## Search over biaxial strain in the (110) plane for a set density in TiO2 (rutile)

Calculations with PBE, run in Quantum ESPRESSO 7.5, are used to find the biaxial strain in the (110) plane at which TiO2 (rutile) has a density of 4.06 g/cm³ to within 0.01 g/cm³. Only the following settings can be calculated: -1.2, 0, +1.2 and +2.4 %.

At 0 %, the first result is 4.14 g/cm³. +2.4 % is chosen next because the value is too high and stretching a crystal usually lowers its density. It gives 3.99 g/cm³. A straight line through the last two runs reaches the target at about +1.3 %. The nearest available setting is +1.2 %, which gives 4.06 g/cm³. This is within the tolerance, so the search ends.